### Searching crystals that contain hafnium for a set bulk modulus

The task was to find, among 11 crystals that contain hafnium, one whose bulk modulus was 160 GPa within 4 GPa. Candidates were calculated one at a time with PET-OMat-S in UPET 0.3.1.

The mean nearest-neighbour distance of each candidate was known from earlier calculations:

| candidate | mean nearest-neighbour distance (Å) |
|---|---|
| Hf3RuN4 (R-3m) | 2.22 |
| HfNb (P2_1/m) | 2.87 |
| ZrHfTa2Si4 (Pm) | 2.56 |
| ZrHf5N8 (R-3m) | 2.12 |
| Hf3Ru3BiAsP (P-6) | 2.57 |
| Hf4Ti3IrSi8 (Pm) | 2.53 |
| Hf2TaSi9C12 (P31m) | 1.94 |
| HfSnC2 (P3m1) | 2.19 |
| Hf3Ru3BiP2 (P-6) | 2.59 |
| BaHfTe3 (Pnma) | 3.00 |
| ZrHfInC (P-6m2) | 2.51 |

For crystals that contain hafnium, a larger mean nearest-neighbour distance had mostly come with a lower bulk modulus in earlier results, so the search followed that trend.

First, BaHfTe3 was calculated and gave 42 GPa. Since the result was too low, we chose Hf3RuN4, with a smaller mean nearest-neighbour distance of 2.22 Å. It gave 266 GPa. A straight line through the last two results put the target at a mean nearest-neighbour distance of about 2.59 Å. Of those left, Hf3Ru3BiP2 came nearest, at 2.59 Å, and gave 161 GPa. With this result the crystal was identified, and the search was complete.